The question is at which biaxial strain in the (001) plane the strain normal to the plane of Ta2Nb4AsP5 (Imm2) reaches 1.688 %, within 0.200 %. Calculations with PBEsol in VASP 6.6.1 are used to answer it. Calculations could be carried out only at the following settings: -1.5, -0.75, +0.75 and +1.5 %.

The initial run at +0.75 % returned −0.764 %. Given that a crystal that is stretched in a plane usually gets thinner across it, a value that is too low indicates on which side the next setting should lie. Accordingly, −1.5 % was chosen and gave 1.604 %. The target is thus met within the tolerance, and the search concludes.